Data on Li2ZnSnSe4 (I-4): mean nearest-neighbour distance versus biaxial strain in the (001) plane

The search described below seeks the biaxial strain in the (001) plane at which Li2ZnSnSe4 (I-4) has a mean nearest-neighbour distance of 2.522 Å, within 0.001 Å, with every run done with PBE in GPAW. Runs are available at -1, 0, +1 and +2 % and at no other settings, which means the setting in question can only be one of these.

Starting at 0 %, the calculation gives 2.517 Å. It is known that stretching a crystal usually moves its atoms apart. With the current value too low, this pointed the search toward +2 %, and the run there gave 2.528 Å.

Drawing a straight line through the two most recent points puts the target at roughly +0.9 %, and the run at +1 %, the nearest available setting, yields 2.522 Å. That is close enough to 2.522 Å to fall within the tolerance, and no further runs were needed.